For 13 crystals with the half-Heusler structure, AM05 calculations in VASP determine the maximum zone-centre phonon frequency without LO shift one crystal at a time until one matches 155.3 cm⁻¹ within 3.0 cm⁻¹. Earlier calculations supply these values of the volume per atom for the candidates:

```
candidate	volume per atom (Å³)
PtReSb	19.3
ThPdSn	25.2
MgCuSb	19.6
MnNiSb	16.4
MnPtSb	19.2
TiNiSb	16.8
YPtSb	23.1
ZrPdGe	18.8
FeNiSb	15.9
ThNiSn	22.8
MgAuSb	22.4
HfPdGe	18.5
MgPtSb	20.5
```

Earlier results for crystals with the half-Heusler structure show that those with a larger volume per atom mostly have a lower maximum zone-centre phonon frequency without LO shift. This guides the choice among the candidates. The first candidate is FeNiSb, with a maximum zone-centre phonon frequency without LO shift of 240.0 cm⁻¹. To bring the value down, the next candidate is ThNiSn, with a larger volume per atom of 22.8 Å³. It gives 155.6 cm⁻¹. The result falls within the tolerance of the target, so this crystal is the one sought, found after two runs.